Minimum direct gap of Al3As2P (P3m1) as a function of biaxial strain in the (11-20) plane

This section describes a search for the biaxial strain in the (11-20) plane that brings the minimum direct gap of Al3As2P (P3m1) to 1.82 eV, within 0.01 eV. All runs use PBEsol in GPAW. The atomic positions and cell parameters were fixed at the result of a preceding relaxation with PBE. The set of admissible settings is restricted to 0, +0.5, +1 and +1.5 %.

An initial calculation at 0 % yields 1.89 eV.

At the extreme setting used first, the computed value is too high. The remaining settings lie on a single side, and +0.5 % is taken next. It gives 1.82 eV.

This is sufficiently close to 1.82 eV, and the search concludes at this point.